Let's find the share of Ga replaced by Al at which the maximum zone-centre vibration frequency of GaSb (zinc blende) hits 306.3 cm⁻¹, within 3.0 cm⁻¹. We use GPAW 26.7.0 with PBE for each run. Keep in mind that runs are possible only at 25, 50, 75 and 100 %, and at no other setting.

First we try 50 %. The result is 314.5 cm⁻¹. The value is above the target, and one point doesn't show us the direction. A second run at 75 % gives 317.7 cm⁻¹. Wrong direction. We turn around and try 25 %, which gives 299.5 cm⁻¹. No setting hits the target here. The neighbours 25 % and 50 % bracket 306.3 cm⁻¹, yet both miss by more than the tolerance. The nearest result comes from 25 %, at 299.5 cm⁻¹, and a straight line between the two puts the crossing near 36 %.

Every run mentioned so far appears in the table below, earliest first.

```
share replaced (%)	max. vibration at Γ (cm⁻¹)
50	314.5
75	317.7
25	299.5
```